The task is to find the pressure at which CsHf2InO6 (P4/mmm) has a maximum zone-centre phonon frequency without LO shift of 871 cm⁻¹, within 3 cm⁻¹. I use PBE calculations in VASP for it. Keep in mind that the setup allows 0, 3, 6 and 9 GPa and nothing else.

Starting at 3 GPa, I get a value of 855 cm⁻¹. That is too low, and one run does not tell me which way to go, so I make a second run at 9 GPa. It gives 888 cm⁻¹. Drawing a straight line through the last two results, I expect the target near 5.9 GPa. I run the nearest available setting, 6 GPa, and get 872 cm⁻¹. That result is close enough to 871 cm⁻¹, and the search ends after three runs.